It is to be found which of 15 crystals of three elements reaches a Young's modulus of 468.15 GPa to within 10.00 GPa. For this, PET-MAD-S 1.6 calculations in UPET are run on one candidate at a time. Earlier calculations provide the mean nearest-neighbour distance of every candidate, as shown below.

```
candidate                  mean nearest-neighbour distance (Å)
CsPbI3 (Pnma)                                           3.3368
RuMoN2 (Pnnm)                                           2.1408
Mg6Te5Se (Cm)                                           2.7098
Hg2SeS (Cm)                                             2.6004
In8Sb3As5 (Pm)                                          2.6752
MgTiB4 (Immm)                                           1.9724
Cd6Te5Se (Cm)                                           2.7663
GaBP2 (P3m1)                                            2.0792
WMoB4 (P-6m2)                                           1.9384
HfZnO3 (R3c)                                            1.9867
PdPtBr8 (Imm2)                                          2.4650
MgAuF3 (cubic perovskite)                               2.1319
HfTa2C3 (Immm)                                          2.2405
TaNb2P3 (Cm)                                            2.5359
ZnPtSe2 (C2/m)                                          2.4091
```

Among crystals of three elements, a larger mean nearest-neighbour distance has mostly been found together with a lower Young's modulus in earlier results. The choice of the next candidate is guided by this.

1. A first calculation was made for RuMoN2, giving 330.50 GPa.
2. Since the result was too low, WMoB4 was chosen next for its smaller mean nearest-neighbour distance of 1.9384 Å. A value of 467.34 GPa was obtained.

This is the crystal that was looked for, and no further candidates are examined. In total, two runs were required.